The search for a specified transverse speed of sound among crystals that contain sulfur

Using PBE in GPAW 26.7.0, we calculate the transverse speed of sound of one candidate after another from 10 crystals that contain sulfur until one comes within 0.1 km/s of 1.3 km/s.

For each candidate we already know the mean atomic mass, as listed below.

| candidate | mean atomic mass (u) |
|---|---|
| Cd2Hg2SeS3 (Pmm2) | 100.14 |
| LiAgS (half-Heusler) | 48.96 |
| WS3 (ReO3 type) | 70.00 |
| AlInS3 (R3c) | 47.60 |
| YCuS2 (I-42d) | 54.14 |
| LiGaSeS (I2_12_12_1) | 46.92 |
| Zn5CdSeS5 (P3m1) | 56.55 |
| Hg4TeSe2S (P3m1) | 140.00 |
| Zn2CdSe2S (I-4m2) | 72.20 |
| MgS (wurtzite) | 28.18 |

Among crystals that contain sulfur, a higher mean atomic mass has mostly gone together with a lower transverse speed of sound in earlier results, and this is used to choose among the candidates. For the first candidate, LiAgS, the transverse speed of sound comes out at 2.1 km/s. That is too high, so the next candidate is a crystal with a higher mean atomic mass: Cd2Hg2SeS3, whose mean atomic mass is 100.14 u. It gives 1.6 km/s. From the last two results, a straight line suggests a mean atomic mass of about 130.85 u. The remaining candidate closest to this is Hg4TeSe2S (140.00 u), giving 1.3 km/s. Since this agrees with 1.3 km/s, the crystal sought has been found, after three runs.